From 11 crystals that contain gallium, a crystal with a band gap of 2.867 eV, within 0.100 eV, is to be found. Candidates are calculated singly with PBE+SOC in SIESTA. All structures had been relaxed with PBE before the values were calculated. The candidates are listed with their known mean atomic mass.

<table>
<tr><th>candidate</th><th>structure</th><th>mean atomic mass (u)</th></tr>
<tr><td>Sc2AlGaP4</td><td>P4/mmm</td><td>39</td></tr>
<tr><td>Ga4Te2SeS</td><td>Pm</td><td>81</td></tr>
<tr><td>Sc2AlGaAs4</td><td>P4/mmm</td><td>61</td></tr>
<tr><td>GaAlN2</td><td>Pmn2_1</td><td>31</td></tr>
<tr><td>GaIn3P4</td><td>P-43m</td><td>67</td></tr>
<tr><td>Sc2AlGaSb4</td><td>P4/mmm</td><td>84</td></tr>
<tr><td>ScGaN2</td><td>P3m1</td><td>36</td></tr>
<tr><td>Al2GaInN4</td><td>Pm</td><td>37</td></tr>
<tr><td>GaAlP2</td><td>R3m</td><td>40</td></tr>
<tr><td>AlGa3O6</td><td>Cm</td><td>33</td></tr>
<tr><td>GaAlN2</td><td>P3m1</td><td>31</td></tr>
</table>

Earlier results for crystals that contain gallium show that those with a higher mean atomic mass mostly have a smaller band gap. This is used to guide the choice of candidates.

1. The first candidate is Al2GaInN4, with a band gap of 1.666 eV.
2. This is too low, so a crystal with a lower mean atomic mass is taken next: GaAlN2 (Pmn2_1), with 31 u. It gives 2.835 eV.

This crystal is therefore the one that was sought, and the search ends.